Finding the share of Ge replaced by Si at which GeP (single layer) reaches a target lattice parameter b

The lattice parameter b of GeP (single layer) depends on the share of Ge replaced by Si. Using PET-OMAD-S in UPET, we search for the setting that brings it to 20.42 Å, within 0.02 Å. Calculations can be carried out only at the following settings: 0, 16.7, 66.7, 83.3 and 100 %.

At 83.3 %, the calculation yields 20.49 Å.

The result exceeds the target. With only one run, the direction is not yet known, so 100 % is tried next, giving 20.37 Å.

The settings 83.3 % and 100 % are neighbours, and the target of 20.42 Å lies between their results, but neither result is within the tolerance. The closer of the two is 100 %, with 20.37 Å. A straight line between the two results reaches the target at about 93 %.